### Tuning the minimum direct gap of SrCa3Zn2N4 (Amm2) by biaxial strain in the (001) plane

The question is which biaxial strain in the (001) plane brings the minimum direct gap of SrCa3Zn2N4 (Amm2) to 0.802 eV, within 0.004 eV. It is answered by LDA calculations carried out with SIESTA. The crystal structures had been relaxed with r2SCAN before these calculations. Runs are available at -0.75, 0, +0.75 and +1.5 % and at no intermediate or further settings.

At 0 %, the first calculation gives 0.775 eV. The value is below the target, and the direction of change is not yet known, so a second run is done at -0.75 %, giving 0.742 eV. From the last two runs, a linear estimate gives roughly +0.61 %. The next run is therefore at +0.75 %, the nearest possible setting, and gives 0.804 eV. Since this is close enough to 0.802 eV, the search is complete.